Search over share of Ge replaced by Si for a target mean nearest-neighbour distance of Ge (diamond)

The aim is a mean nearest-neighbour distance of 2.4981 Å for Ge (diamond), within 0.0060 Å, and the share of Ge replaced by Si needed for it is determined by calculation (PBE, the unnamed code). Runs are possible at 0, 12.5, 62.5, 75 and 100 % and at no other settings.

A first run was made at 100 %, giving 2.3688 Å. As the value from the first run, made at the edge of the available settings, was too low, only settings on one side are left to be considered. The run with 75 % gives 2.3865 Å. The next run was made further along, at 12.5 %, because the last step had not gone far enough. It gave 2.4603 Å. Since the last step moved in the right direction but fell short, a run further on, at 0 %, was made and gave 2.4958 Å. The value is accepted, since it falls within the tolerance of the target. The search ends after four runs.